Which of the crystals that contain tin has the wanted maximum zone-centre phonon frequency without LO shift

We search 13 crystals that contain tin for a maximum zone-centre phonon frequency without LO shift of 500.43 cm⁻¹, within 30.00 cm⁻¹, calculating one candidate at a time with PET-MAD-S 1.6 in UPET.

Previous calculations supply the following values of volume per atom:

```
candidate,structure,volume per atom (Å³)
Si7GeSn2,Imm2,23.038
HgSn2Pb2Te5,P4mm,32.183
Sc3SnB,Pm-3m,20.042
Sn2Bi2Te5,Cm,35.450
LiSn2As2,R-3m,23.542
HgSnBi2,R3m,38.543
Ge2SnTe2Se,P-3m1,26.980
SrSn2Sb2,P-3m1,33.670
Ge5Sn4C,R3m,25.665
Si4SnC5,I-4,11.364
Sn2INF4,Pmmm,22.772
CdSnTeSe,R3m,27.846
MgSn2Bi2,R-3m,30.062
```

Within crystals that contain tin, earlier results link a larger volume per atom to a lower maximum zone-centre phonon frequency without LO shift in most cases. This points the search to the next candidate. We begin with LiSn2As2. Its maximum zone-centre phonon frequency without LO shift comes out as 230.62 cm⁻¹. This is too low, so a crystal with a smaller volume per atom is next: Sc3SnB, with 20.042 Å³. It gives 497.55 cm⁻¹. This crystal is therefore the one sought, and the search ends after two runs.